This report follows a search among 13 crystals of space group P3m1 that contain selenium. The target is a maximum zone-centre phonon frequency without LO shift of 200.74 cm⁻¹ within 8.00 cm⁻¹, and we calculate each candidate with PET-OMat-S in UPET 0.3.1. The table shows the bulk modulus of every candidate, taken from earlier calculations.

| candidate | bulk modulus (GPa) |
|---|---|
| MgZn3Te2Se2 | 44.3 |
| Mg3Cd3SeS5 | 51.9 |
| MgCd2Se2S | 63.4 |
| Mg5HgTeSe5 | 42.1 |
| Mn2TeSe | 35.4 |
| MgHg3Te2Se2 | 36.8 |
| Mg3Zn2CdSe6 | 47.2 |
| Mg2ZnCdSe4 | 46.6 |
| Hg6Se5S | 41.5 |
| CdSnTeSe | 27.0 |
| Mg5Zn3SeS7 | 57.6 |
| ZnBeTeSe | 55.2 |
| MgCd3Te2Se2 | 38.9 |

Among crystals of space group P3m1 that contain selenium, a higher bulk modulus mostly goes with a higher maximum zone-centre phonon frequency without LO shift, according to earlier results. The search uses this to pick candidates.

Our first calculation, for MgHg3Te2Se2, yields a maximum zone-centre phonon frequency without LO shift of 256.23 cm⁻¹. Too high. We therefore turn to CdSnTeSe, whose bulk modulus is lower at 27.0 GPa, and obtain 142.30 cm⁻¹. By linear estimate from the last two results, the target lies near a bulk modulus of 32.0 GPa. The closest remaining candidate, Mn2TeSe at 35.4 GPa, gives 203.90 cm⁻¹. The result identifies this crystal as the one sought, which completes the search.